Searching crystals that contain oxygen for a target band gap

The question is which of 11 crystals that contain oxygen reaches a band gap of 5.659 eV, within 0.100 eV. I compute the candidates one by one with PBEsol in CP2K. The crystal structures had been relaxed with LDA before these calculations. Below, the candidates are listed with their known mean atomic mass.

| candidate | structure | mean atomic mass (u) |
|---|---|---|
| Sc2AlGaO6 | P-6m2 | 28.3 |
| AlGaO3 | C2/m | 28.9 |
| CrAuO2 | C2/m | 70.2 |
| LiInO | P4/mmm | 45.9 |
| NaCrO2 | C2/m | 26.7 |
| InCuO | Cmme | 64.8 |
| Ta3NbO10 | Pm | 56.8 |
| BaCaTi2O6 | Fm-3m | 36.9 |
| AlInO3 | C2/m | 38.0 |
| SiO2 | C222_1 | 20.0 |
| BaSrTiSnO6 | Pmmm | 48.8 |

I chose candidates with this in mind: among crystals that contain oxygen, earlier results show that the band gap is mostly smaller where the mean atomic mass is higher. For InCuO, the first candidate, I get 0.000 eV. To bring the value up, I pick SiO2, with a lower mean atomic mass (20.0 u), and get 5.637 eV. This is the crystal I was looking for.